At which uniaxial strain along y does the volume per atom of WC (P-6m2) come to 10.49 Å³, within 0.02 Å³? Calculations with PBE, run in the unnamed plane-wave code, are used to find out. Runs can be carried out at -3.01, -2.01, -0.49 and 0 %, and nowhere in between.

The search begins at -3.01 %, which gives 10.21 Å³. At this stage the result is too low. It is known that stretching a crystal usually gives it more volume, so the search moved to -2.01 %, which gave 10.32 Å³.

The last two runs, joined by a straight line, reach the target at approximately -0.46 %. The next run is therefore at -0.49 %, which gives 10.48 Å³. This meets the target within the tolerance, so the search is complete after three runs.